Target: a net spin moment per atom of 1.6 μB, within 0.1 μB, among 11 films that contain palladium. Each candidate is calculated in turn with PBEsol in VASP 6.6.1.

Known values of the density of states near the Fermi level, from earlier calculations, are as follows.

```
candidate       crystal structure                     film  DOS within 0.2 eV of the Fermi level (states/eV per atom)
Ni3Pd2(100)                     –   7 Å, Pd at the surface                                                       1.69
Co2NiPd(11-20)               R-3m                    3.8 Å                                                       1.48
Co4AgPd(110)                    –   7 Å, Ag at the surface                                                       0.92
Mn3AuPd2(010)                Cmmm                    6.0 Å                                                       0.60
CoPd3Pt2(101)                   –  14 Å, Co at the surface                                                       1.54
MnCoNiPd(110)                Pmm2                    4.2 Å                                                       1.11
CoNiPdPt(110)                P4mm                    7.5 Å                                                       1.32
Ni5Pd3Pt2(110)                  –   9 Å, Pt at the surface                                                       1.64
FePd(10-10)                  R-3m                    6.2 Å                                                       0.92
Fe3CoNiPd(010)                 Cm                    7.2 Å                                                       1.00
Ni2Pd3(111)                     –  11 Å, Ni at the surface                                                       1.89
```

Among films that contain palladium, a higher density of states near the Fermi level has mostly gone with a smaller net spin moment per atom in earlier results, and the search uses this as a guide.

Co2NiPd(11-20) was calculated first and gives 1.2 μB. That is too low, so a crystal with a lower density of states near the Fermi level is next: MnCoNiPd(110), with a density of states near the Fermi level of 1.11 states/eV per atom. It gives 1.7 μB. That matches the target of 1.6 μB, and the search ends after two runs.